## A target minimum direct gap among crystals of space group P3m1

The question is which of 11 crystals of space group P3m1 has a minimum direct gap of 1.668 eV to within 0.100 eV. The minimum direct gap is obtained candidate by candidate from HSE06 calculations in VASP 6.6.1. The calculations use crystal structures that had already been relaxed with another method, r2SCAN. The mean atomic mass is already known for every candidate and is listed below:

\begin{tabular}{lr}
\hline
candidate & mean atomic mass (u) \\
\hline
Mg2SeS & 40 \\
ScAlN2 & 25 \\
ZnCd2Te3 & 112 \\
GaIn3As4 & 89 \\
Cd3TeS2 & 88 \\
AlGa5As2P4 & 54 \\
Ge5SnTeSe5 & 84 \\
ScGaN2 & 36 \\
ScBN2 & 21 \\
SiGe3 & 61 \\
InB2As2P & 53 \\
\hline
\end{tabular}

Earlier results for crystals of space group P3m1 show that those with a higher mean atomic mass mostly have a smaller minimum direct gap, and we use this to guide the choice of the next candidate.

Beginning with Cd3TeS2, we find a minimum direct gap of 0.781 eV. As this falls short, the next choice is SiGe3, whose mean atomic mass of 61 u is lower, and its result is 0.716 eV. The result for SiGe3 moved away from the target, against the rule of thumb, so the mean atomic mass is not all that counts. The search continues nonetheless. Since the result is below the target, we turn to a crystal with a lower mean atomic mass, namely Mg2SeS (40 u). It gives 3.889 eV. A straight line through the last two results puts the target at a mean atomic mass of about 55 u. Of the candidates left, AlGa5As2P4 comes nearest with 54 u, and it gives 1.688 eV. This crystal satisfies the target of 1.668 eV, which ends the search.